I search for the pressure at which the lattice parameter a of K2S (antifluorite) comes to 6.78 Å, accepting a deviation of 0.03 Å. Each run is an r2SCAN+D3(BJ) calculation in GPAW. For the calculations, I am limited to 0, 2, 4, 6 and 8 GPa.

At 0 GPa I obtain 7.32 Å. With the value too high, I use the fact that pressure usually shortens the lattice parameters and pick 2 GPa next. This gives 7.14 Å. I draw a straight line through the last two results. It meets the target near 6.0 GPa, so I run at 6 GPa, the closest setting, and get 6.89 Å. From the last two points, a straight line gives roughly 7.8 GPa. The closest setting I can use is 8 GPa, and it gives 6.80 Å. I am now within the tolerance of the target and stop after four runs.